## Matching a target volume per atom among crystals of space group R3

Among 9 crystals of space group R3, which one reaches a volume per atom of 12.0 Å³, within 0.2 Å³? Calculations with SevenNet-l3i5 in SevenNet go through them one at a time. The mean atomic mass of each candidate is already known and is listed below.

\begin{tabular}{lr}
\hline
candidate & mean atomic mass (u) \\
\hline
Mg2Zn3CdO6 & 37.8 \\
LiHf2BiO6 & 66.9 \\
NaTa2HO6 & 48.2 \\
NaLiTaNbO6 & 40.0 \\
Ga8AsP7 & 53.1 \\
In2GeSnO6 & 51.7 \\
La2LuScO6 & 59.4 \\
ScAlGa2O6 & 30.7 \\
Al4GaIn3O12 & 35.7 \\
\hline
\end{tabular}

In earlier results for crystals of space group R3, a larger volume per atom mostly came with a higher mean atomic mass, so the mean atomic mass serves as a guide. The search opens with LiHf2BiO6, and the result is 13.2 Å³. That is too high, so a crystal with a lower mean atomic mass is next: La2LuScO6, whose mean atomic mass is 59.4 u. It gives 16.3 Å³. The value for La2LuScO6 drifted away from the target despite its mean atomic mass. So mean atomic mass is not all that matters, and the search carries on. Since the result is above the target, we pick a crystal with a lower mean atomic mass, namely NaLiTaNbO6 (40.0 u). It gives 11.9 Å³. That matches 12.0 Å³ closely enough, so this crystal is the one.